The question is which pressure gives CdF2 (fluorite) a mean nearest-neighbour distance of 2.297 Å, to within 0.003 Å, and it is answered by PBEsol calculations in VASP. Calculations are available only at 0, 3, 6, 9 and 12 GPa, so the answer has to be chosen from among these settings.

The first run, at 0 GPa, gives 2.337 Å.
We know that pressure usually brings the atoms closer together. With the value so far too high, this tells us to continue with 3 GPa, and that run yields 2.317 Å.
Drawing a straight line through the last two results, we expect the target near 6.0 GPa. We therefore run at 6 GPa, the closest available setting, and obtain 2.299 Å.
With this result inside the tolerance, the search is finished.